Finding the pressure at which BaS (rock salt) reaches a given density

In this exercise we look for the pressure at which BaS (rock salt) has a density of 4.688 g/cm³, within 0.020 g/cm³. The calculations are done with PBEsol+D3(BJ) in GPAW. The setting cannot be varied freely here, because results can be obtained at 0, 1.5, 3 and 6 GPa and at no other values.

Our first run is made at 0 GPa, and it gives 4.551 g/cm³. At this stage the value is too low. It is known that pressure raises the density, and so the setting 1.5 GPa should bring the value closer to the target. The run gives 4.679 g/cm³. The result lies within the tolerance, and the search for 4.688 g/cm³ is complete after two runs.